Screening crystals that contain tin for a target minimum direct gap

The goal is a minimum direct gap of 1.6 eV, within 0.1 eV. We test 13 crystals that contain tin one by one, using PBEsol in SIESTA.

For each candidate, the volume per atom is known from earlier calculations. The values are as follows.

| candidate | volume per atom (Å³) |
|---|---|
| Ba2SnO4 (I4/mmm) | 16.5 |
| MgZnSn2O6 (Cm) | 12.1 |
| MgSn2O5 (Cmcm) | 13.5 |
| Cu2ZnSnS4 (I-4) | 19.6 |
| Nb2SnPb3O9 (Cm) | 14.6 |
| Al2SnO5 (Cmcm) | 11.3 |
| Si4GeSn (Imm2) | 23.0 |
| Sc2SnO5 (Cmcm) | 13.5 |
| SnF3 (Fm-3m) | 21.0 |
| SnSeS (Cm) | 25.0 |
| ZnSn2O3 (C2/m) | 16.4 |
| Ge3SnTe4 (C2/m) | 27.5 |
| Si5SnC6 (P31m) | 11.3 |

Earlier results for crystals that contain tin show that a larger volume per atom mostly goes with a smaller minimum direct gap. This guides the choice.

The first candidate is Cu2ZnSnS4. Its minimum direct gap comes out at 0.2 eV.

Since this is too low, a crystal with a smaller volume per atom is taken next: MgSn2O5, with a volume per atom of 13.5 Å³, which gives 1.6 eV.

It meets the target within the tolerance. The search ends after two runs.